The aim is to find the pressure at which Sc2AlGaO6 (Cm) has a volume per atom of 10.949 Å³ (tolerance 0.030 Å³). Calculations were run with PET-OMat-S in UPET. The available settings are limited to 0, 2.5, 5 and 7.5 GPa.

The search begins at 0 GPa, which yields 11.391 Å³.

The current value is too high, and pressure lowers the volume per atom. The search therefore continued with 5 GPa, which produced 10.955 Å³.

The value is accepted, being within the tolerance, and the search ends.